Tuning the volume per atom of BaAlBO3F2 (P-62c) by strain along [0001] under uniaxial stress

Goal: a volume per atom of 11.97 Å³ for BaAlBO3F2 (P-62c), within 0.01 Å³, by choice of strain along [0001] under uniaxial stress. The runs are done with r2SCAN in VASP. Only the settings -1.5, -0.75, 0, +0.75 and +1.5 % are available for runs.

The search begins at 0 %, with a result of 12.09 Å³. The value so far is too high. Since stretching a crystal usually gives it more volume, the next run uses -0.75 %. It gives 12.03 Å³. The last two runs define a line that meets the target near -1.50 %. Running at -1.5 %, the nearest setting, gives 11.97 Å³. The target is reached at -1.5 %, with 11.97 Å³. This took three runs.